Which of 10 crystals of space group P3m1 that contain nitrogen has an elastic constant C12 of 93.79 GPa, within 5.00 GPa? To answer this, the elastic constant C12 is calculated candidate by candidate at the PBEsol level using the unnamed plane-wave code. The table below gives the volume per atom of each candidate, taken from previous calculations.

```
candidate	volume per atom (Å³)
Ga3InAs2N2	17.594
Ga2InAsN2	16.215
Ga6PN5	12.609
TiNb2CN2	10.307
Hf2WCN2	11.232
YGa2InN4	13.960
TiNbMo2N4	9.920
Zr2VCN2	10.893
Ta3VCN3	10.266
ZrCdN2	13.618
```

The choice of candidates is guided by the observation, from earlier results for crystals of space group P3m1 that contain nitrogen, that a larger volume per atom tends to coincide with a lower elastic constant C12. For the first candidate, Hf2WCN2, the calculated elastic constant C12 is 173.96 GPa. With the value too high, a larger volume per atom is sought, and Ga2InAsN2 (16.215 Å³) is selected. It returns 76.81 GPa. The result is below the target, so YGa2InN4, with a smaller volume per atom of 13.960 Å³, is calculated next and gives 95.20 GPa. This crystal thus satisfies the target, and the search ends after three runs in total.